Among 11 crystals that contain gallium, we seek one whose longitudinal speed of sound is 4.721 km/s, to within 0.100 km/s. Runs in MACE 0.3.16 with MACE-MPA-0 give the longitudinal speed of sound candidate by candidate.

Earlier calculations supply the mean nearest-neighbour distances listed here for all candidates.

```json
[
  {"candidate": "MgGa2N2", "structure": "R-3m", "mean nearest-neighbour distance (Å)": 2.084},
  {"candidate": "Nb6GaPb", "structure": "Pm-3", "mean nearest-neighbour distance (Å)": 2.667},
  {"candidate": "Al5GaN6", "structure": "P31m", "mean nearest-neighbour distance (Å)": 1.908},
  {"candidate": "GaB5Sb3As3", "structure": "Cm", "mean nearest-neighbour distance (Å)": 2.174},
  {"candidate": "AlGaInP3", "structure": "Imm2", "mean nearest-neighbour distance (Å)": 2.426},
  {"candidate": "ScGaIn6O12", "structure": "R3", "mean nearest-neighbour distance (Å)": 2.100},
  {"candidate": "Al4GaAs5", "structure": "Cm", "mean nearest-neighbour distance (Å)": 2.476},
  {"candidate": "Y2GaInO6", "structure": "P-6m2", "mean nearest-neighbour distance (Å)": 2.082},
  {"candidate": "GaInCu2O4", "structure": "P2/m", "mean nearest-neighbour distance (Å)": 1.919},
  {"candidate": "AlGa2In2Sb2As3", "structure": "Cm", "mean nearest-neighbour distance (Å)": 2.562},
  {"candidate": "ScAl4Ga3N8", "structure": "Cm", "mean nearest-neighbour distance (Å)": 1.924}
]
```

Among crystals that contain gallium, earlier results show that a larger mean nearest-neighbour distance mostly goes with a lower longitudinal speed of sound. This guides the choice.

The candidate MgGa2N2 goes first and gives 5.206 km/s. Since the value is too high, we choose GaB5Sb3As3, whose mean nearest-neighbour distance is larger at 2.174 Å. Its result is 5.276 km/s. The result for GaB5Sb3As3 breaks the expected trend and moves away from the target, so more than the mean nearest-neighbour distance counts. Since the value is too high, we choose Al4GaAs5, whose mean nearest-neighbour distance is larger at 2.476 Å. Its result is 5.710 km/s. For Al4GaAs5, the value moves the wrong way. The mean nearest-neighbour distance alone does not settle the outcome. Since the value is too high, we choose Nb6GaPb, whose mean nearest-neighbour distance is larger at 2.667 Å. Its result is 4.752 km/s. This crystal meets the target of 4.721 km/s. The search ends after four runs.